Finding the strain along [0001] under uniaxial stress that gives GaIn2As2P (P3m1) the wanted maximum zone-centre phonon frequency without LO shift

For GaIn2As2P (P3m1), we search for the strain along [0001] under uniaxial stress that gives a maximum zone-centre phonon frequency without LO shift of 329.2 cm⁻¹, within 0.4 cm⁻¹. Each run uses SevenNet-l3i5 in SevenNet. Only 0, +1, +2 and +3 % are available as settings for the runs.

At +1 %, the first calculation yields 326.5 cm⁻¹. This is too low, and one run does not show which way to go, so we try +2 % next. It gives 323.8 cm⁻¹. From the last two runs, a linear estimate gives about 0.0 %. The nearest setting we can use is 0 %, and it gives 329.4 cm⁻¹. This lies within the tolerance, so the search stops here after three runs.